We look for the biaxial strain in the (001) plane at which Be2SiSnP4 (I-4) has a band gap of 1.86 eV. A deviation of up to 0.01 eV is accepted. Each run is a GLLB-SC calculation with GPAW 26.7.0. We did not relax the structures again here. They had already been relaxed with r2SCAN. The list of possible settings is fixed: 0, +1, +2 and +3 %. Runs at other settings are not possible.

At 0 %, the first calculation gives 1.58 eV. Run one sat at the edge of the available settings. The value it gave was too low. So the search can only move one way from here. Next up is +2 %, which gives 1.78 eV.

A linear estimate from the last two points puts the target near +2.8 %. We run +3 %, the closest setting. It gives 1.86 eV. That is close enough to 1.86 eV. We stop after three runs.